Which of the crystals that contain cobalt meets the formation energy target

Goal: find which of 16 crystals that contain cobalt has a formation energy of -0.508 eV/atom, within 0.050 eV/atom. The formation energy is calculated for one candidate at a time with PBEsol in Quantum ESPRESSO. Known mean nearest-neighbour distance of the candidates, taken from earlier calculations:

\begin{tabular}{lrr}
\hline
candidate & structure & mean nearest-neighbour distance (Å) \\
\hline
NbCo2Mo & Cmmm & 2.6212 \\
Li2CrCoO4 & C2/m & 1.9601 \\
Co2NiSi6 & I4/mmm & 2.2920 \\
CoNiPt2 & Pmmm & 2.6125 \\
CoNiPtSi6 & Imm2 & 2.3248 \\
MnCr2Co & P3m1 & 2.4269 \\
CoRuSi2 & P4/mmm & 2.4325 \\
AlCo3 & Cu3Au type & 2.4960 \\
Sc3CoB2C2 & Imm2 & 1.9090 \\
FeCo7 & P-6m2 & 2.4509 \\
CoNiO2 & R-3m & 1.8215 \\
CoRuSi4 & P4/mmm & 2.3156 \\
TaCoIrRu & Pmmm & 2.6631 \\
CdCo2SiO6 & P-3m1 & 1.8751 \\
Fe2CoNi3Pd2 & C2/m & 2.5360 \\
CoCuPd & P-3m1 & 2.5495 \\
\hline
\end{tabular}

For crystals that contain cobalt, earlier calculations found a higher formation energy mostly where the mean nearest-neighbour distance is larger. The next candidate is picked on that basis. A first calculation for CoRuSi4 gives -0.444 eV/atom. The value lies above the target. A smaller mean nearest-neighbour distance is called for, and Co2NiSi6, at 2.2920 Å, gives -0.553 eV/atom. That matches the target of -0.508 eV/atom within the tolerance. Search done after two runs.